Using SevenNet-l3i5+D3(BJ) in SevenNet, I searched for the strain along [100] under uniaxial stress that gives Ba2SrTi3O9 (Pmm2) a mean nearest-neighbour distance of 2.0829 Å, within 0.0005 Å. The available settings are -1, -0.5, 0, +0.5 and +1 %, and I have no runs between them.

The first run, at 0 %, gives 2.0881 Å. So far the result is too high, and stretching a crystal usually moves its atoms apart. I therefore tried −1 % next and got 2.0827 Å. This falls within the tolerance, so I ended the search.